## Crystals that contain arsenic: crystal with a given minimum direct gap

We seek, among 13 crystals that contain arsenic, one whose minimum direct gap is 1.6 eV within 0.1 eV, calculating the minimum direct gap of one candidate at a time with LDA in Quantum ESPRESSO 7.5. Structural relaxation was done separately, with PBE.

Already available for all candidates is the mean atomic mass:

\begin{tabular}{lr}
\hline
candidate & mean atomic mass (u) \\
\hline
Ga5As2P3 (R3m) & 59 \\
LiBeAs (P4/nmm) & 30 \\
Ga2AsP (R3m) & 61 \\
Na3AsH6O7 (R3) & 15 \\
Al4As3P (P3m1) & 45 \\
AlInAs2 (P-4m2) & 73 \\
Na4TaSbAs4 (I222) & 69 \\
Al2GaAs3 (I-4m2) & 58 \\
AlInAsP (P3m1) & 62 \\
Al2GaAs3 (Imm2) & 58 \\
BAs (wurtzite) & 43 \\
Al4AsP3 (Amm2) & 34 \\
Ga6AsP5 (R3) & 54 \\
\hline
\end{tabular}

Trend for crystals that contain arsenic from earlier results: higher mean atomic mass, mostly smaller minimum direct gap. The candidates are chosen accordingly. The first candidate is BAs. Its minimum direct gap: 2.1 eV. The result exceeds the target. Next: Al2GaAs3 (I-4m2), whose mean atomic mass is higher (58 u). Result: 0.9 eV. The linear estimate for the mean atomic mass is about 49 u, and of the remaining candidates Al4As3P comes nearest, with 45 u. It gives 1.6 eV. The target is 1.6 eV, and this crystal meets it. Total: three runs.